For In4Sb2PN (R3m), the task is to tune the biaxial strain in the (0001) plane until the strain normal to the plane is 2.60 %, within 0.20 %. Each setting is calculated with MACE-MPA-0 in MACE. The setup allows runs at -3, -1.5, +1.5 and +3 % only, and nothing in between.

A first run at -1.5 % yields 1.28 %. Our current value was too low. Physics helps here: a crystal that is stretched in a plane usually gets thinner across it. That fixes the side of the next setting, -3 %, and the run there gave 2.73 %. The value is within the tolerance, and we stopped the search at this point, after two runs in total.